### Adjusting biaxial strain in the (0001) plane to obtain a given minimum optical phonon frequency for ZrTiS4 (P-3m1)

Using GPAW 26.7.0 with PBE+D3(BJ), I determine at which biaxial strain in the (0001) plane the minimum optical phonon frequency of ZrTiS4 (P-3m1) is 40.46 cm⁻¹, to within 0.60 cm⁻¹. My calculations are restricted to the settings -2.4, -1.2, 0, +1.2 and +2.4 %, so I cannot evaluate any value in between.

I begin with a run at 0 % and obtain 39.41 cm⁻¹.

The value is below the target, and one run does not show the direction. A second run at −2.4 % gives 42.98 cm⁻¹.

The linear estimate from the last two runs is about −0.7 %. The closest setting is −1.2 %. It gives 40.85 cm⁻¹.

The result lies within the tolerance. I end the search after three runs.